Using the unnamed code with PBEsol, we search for the strain along [001] under uniaxial stress at which TaC (rock salt) reaches a Drude plasma energy of 8.14 eV, within 0.01 eV. Calculations are available only at the following settings: 0, +1.2, +2.4 and +3.6 %.

The search begins at 0 %, where the result is 8.32 eV. Since the first run already sat at one end of the range of settings and its value was too high, the remaining candidates all lie on one side of it. Of these, +2.4 % comes next, and it gives 8.18 eV. A straight line through the last two runs reaches the target at about +3.1 %. The nearest available setting is +3.6 %, which gives 8.14 eV. This is within the tolerance of the target, so the search ends here.

For reference, the runs described above are collected in the following table, in the order they were carried out.

```
strain (%)	Drude plasma energy (eV)
0	8.32
2.4	8.18
3.6	8.14
```